# Setting strain along [100] under uniaxial stress so that NaMgAs (P4/nmm) has the wanted volume per atom

Which strain along [100] under uniaxial stress gives NaMgAs (P4/nmm) a volume per atom of 22.72 Å³, within 0.01 Å³? Each run is an r2SCAN calculation in the unnamed code. Runs are limited to -1.5, -1, -0.5 and 0 %.

The first run, at −1.5 %, gives 22.64 Å³. Current value: too low. It is known that stretching a crystal usually gives it more volume. This points to −0.5 % as the next setting, and it gives 22.80 Å³. The last two points put the target near −1.00 % on a straight line. Run at −1 %, the nearest available, gives 22.72 Å³. This meets the target within the tolerance, and no further runs are needed.